Which of 9 films that contain platinum has a density of states near the Fermi level of 1.27 states/eV per atom, within 0.03 states/eV per atom? The density of states near the Fermi level is calculated for one candidate at a time with PBE in GPAW 26.7.0.

Each candidate's mean nearest-neighbour distance is already available from earlier calculations, as shown here.

```
candidate       crystal structure                    film  mean nearest-neighbour distance (Å)
Ti2PdPt(100)                    –  9 Å, Pd at the surface                                 2.70
CuPtSn2(010)                 Pnnm                   3.6 Å                                 2.65
ZrPtGe2(100)               Pmn2_1                   6.2 Å                                 2.66
AlCuPt(010)                  Ima2                   6.5 Å                                 2.42
TiPtSi2(010)               Pmc2_1                  19.9 Å                                 2.50
Pt2TeSe2S(010)                 Cm                   5.7 Å                                 2.42
TiPt(100)                    Pmma                  11.6 Å                                 2.70
PtW(101)                   P4/mmm                  11.4 Å                                 2.71
Ti2AuPt(100)                    –  9 Å, Au at the surface                                 2.74
```

Earlier results for films that contain platinum show that those with a larger mean nearest-neighbour distance mostly have a higher density of states near the Fermi level. This guides the choice. The search starts with TiPtSi2(010), which yields 0.57 states/eV per atom. The value is too low. Moving to a larger mean nearest-neighbour distance, we take Ti2AuPt(100), whose mean nearest-neighbour distance is 2.74 Å, and obtain 1.26 states/eV per atom. This crystal is the one that was looked for, so the search ends after two runs.